Calculations at the LDA level in ABINIT are used here to find at which strain along [001] under uniaxial stress the volume per atom of SiC (zinc blende) equals 10.02 Å³, within 0.01 Å³. We can run the calculations at -3, -2, -1 and 0 %, and at no other settings.

The search begins at 0 %, which gives 10.12 Å³. Our value at this stage is too high, and stretching a crystal usually gives it more volume. The next setting is therefore −2 %, with a result of 10.02 Å³. The search is complete after two runs, since the value meets the tolerance.